Among 11 crystals of space group C2/m, we look for one with a maximum zone-centre phonon frequency without LO shift of 323 cm⁻¹, within 20 cm⁻¹. Each candidate is calculated in turn, using PET-OMAD-S in UPET 0.3.1.

The following table collects the mean nearest-neighbour distance of the candidates, as found in earlier calculations.

| candidate | mean nearest-neighbour distance (Å) |
|---|---|
| Ca6InAu | 3.099 |
| AgAu6 | 2.868 |
| Ca6GaAu | 3.059 |
| Ca6AlAu | 3.082 |
| HfMo5N6 | 2.154 |
| Hf4TiN5 | 2.196 |
| HfTiMo2C4 | 2.140 |
| Al2O3 | 1.793 |
| Zn4TeSe2S | 2.553 |
| TiNbAl6 | 2.695 |
| MgPbC2N4 | 1.521 |

Earlier results for crystals of space group C2/m show that those with a larger mean nearest-neighbour distance mostly have a lower maximum zone-centre phonon frequency without LO shift. This guides the choice of the next candidate.

1. Our first choice is AgAu6. Its maximum zone-centre phonon frequency without LO shift is 144 cm⁻¹.
2. Since this falls short, we choose a candidate with a smaller mean nearest-neighbour distance, namely TiNbAl6 (2.695 Å). Its result is 336 cm⁻¹.

That matches 323 cm⁻¹ within the tolerance, so this crystal is the one sought, found after two runs.